Finding the share of Ca replaced by Cd at which CaF2 (fluorite) reaches a target bulk modulus

At which share of Ca replaced by Cd does the bulk modulus of CaF2 (fluorite) come to 96 GPa, within 1 GPa? This was determined from r2SCAN calculations in VASP 6.6.1. Only the settings 0, 25, 50, 75 and 100 % are accessible in the present set of runs.

Our initial setting of 50 % gives 102 GPa. To establish a direction after this too-high value, we calculated at 75 %, obtaining 108 GPa.

Linear estimation from the last two results places the target near 25 %, so we ran 25 %, which yields 96 GPa. This lies within the tolerance, and the search for 96 GPa ended after three runs.

Below, each run discussed in this section is listed in the sequence in which it was made.

```
share replaced (%)  bulk modulus (GPa)
50                                 102
75                                 108
25                                  96
```